### Maximum zone-centre phonon frequency without LO shift of GaP (zinc blende) as a function of biaxial strain in the (001) plane

We look for the biaxial strain in the (001) plane that brings the maximum zone-centre phonon frequency without LO shift of GaP (zinc blende) to 339.07 cm⁻¹. A deviation of 0.50 cm⁻¹ is allowed. The method is PBE, in VASP 6.6.1. The available settings are -1, -0.5, 0, +0.5 and +1 %, and no others.

At -1 %, the first run gives 348.97 cm⁻¹. Run one used an end setting and came out too high. That leaves settings on one side only. Next is 0 %, which gives 343.62 cm⁻¹. A straight line through the last two runs reaches the target at about +0.85 %. The nearest available setting is +1 %. It gives 338.86 cm⁻¹. This meets the target 339.07 cm⁻¹. No further runs are needed.